# The biaxial strain in the (001) plane that gives AlGaO3 (Cm) a chosen band gap

The task is to find a biaxial strain in the (001) plane for AlGaO3 (Cm). At that biaxial strain in the (001) plane, the band gap should be 2.96 eV, within 0.02 eV. Calculations with PBE in Quantum ESPRESSO answer this. The settings at which a calculation may be performed are restricted to -1.6, -0.8, 0, +0.8 and +1.6 %.

The search begins at +1.6 %. There the value is 2.86 eV. The first value was too low. It came from a setting at the end of the range. Every other setting lies on the same side. We try 0 % and get 3.03 eV. A linear estimate puts the target near +0.66 %. The nearest setting available is +0.8 %. There the result is 2.95 eV. The target is met within the tolerance. That ends the search after three runs.